The task is to find, among 10 crystals of three elements, a crystal whose band gap is 6.1 eV to within 0.1 eV. Candidates are computed one by one with G0W0@PBE in VASP. We take the structures as relaxed with PBEsol, a separate method from the one behind the tabulated values.

We already have the mean atomic mass for all candidates. These values are listed here.

| candidate | structure | mean atomic mass (u) |
|---|---|---|
| MgZnO2 | P4mm | 30 |
| Cd3Te2Se | I-4m2 | 112 |
| TiCO4 | F-43m | 21 |
| CaBe2Sb2 | P-3m1 | 60 |
| Cu2BrCl | P3m1 | 61 |
| ScInO3 | P6_3/mmc | 42 |
| YVO4 | I4_1/a | 34 |
| VCu3S4 | P-43m | 46 |
| KNbO3 | P4mm | 36 |
| LiInSe2 | R-3m | 70 |

In earlier results for crystals of three elements, candidates with a higher mean atomic mass have mostly had a smaller band gap, which points the search in a useful direction.

We start with KNbO3, whose band gap comes out as 2.8 eV. Since this falls short, we choose a candidate with a lower mean atomic mass, namely TiCO4 (21 u). Its result is 6.1 eV. The search is therefore over: this crystal meets the requirement.